### Finding the biaxial strain in the (001) plane at which Al4Sb3As (I-42m) reaches a target density

The aim is to find the biaxial strain in the (001) plane at which Al4Sb3As (I-42m) has a density of 4.167 g/cm³, to within 0.010 g/cm³. The runs use PBEsol in Quantum ESPRESSO. Calculations can be done at -2.4, -1.2, 0, +1.2 and +2.4 % and at no other setting.

A first run at 0 % comes out at 4.145 g/cm³.

So far the result is too low. We know that stretching a crystal usually lowers its density. That points to −1.2 %, which gives 4.198 g/cm³. No setting meets the target. −1.2 % and 0 % are neighbours, and 4.167 g/cm³ lies between their results, but neither is within the tolerance. The closest is 0 %, at 4.145 g/cm³. A straight line between the two reaches 4.167 g/cm³ at about −0.5 %.